## Finding the biaxial strain in the (100) plane at which Al2GaAs2P (Imm2) reaches a given mean nearest-neighbour distance

The mean nearest-neighbour distance of Al2GaAs2P (Imm2) depends on the biaxial strain in the (100) plane. We seek the setting that gives 2.3815 Å, within 0.0020 Å, using calculations with PET-OMat-S+D3(BJ) in UPET. Runs may be carried out at -3, -2, -1 and 0 %, and at no other settings.

A first calculation at 0 % gives a value of 2.3915 Å. Because stretching a crystal usually moves its atoms apart, a result that is too high tells us on which side of the current setting to look. The next run uses -2 % and yields 2.3692 Å. A straight line through the last two runs reaches the target at about -0.9 %. The nearest available setting is -1 %, which gives 2.3813 Å. The result is within the tolerance, so the target of 2.3815 Å is met and no further runs are needed.

For reference, the table below lists every run described above, in the order in which it was made.

```
strain (%)  mean nearest-neighbour distance (Å)
0                                        2.3915
-2                                       2.3692
-1                                       2.3813
```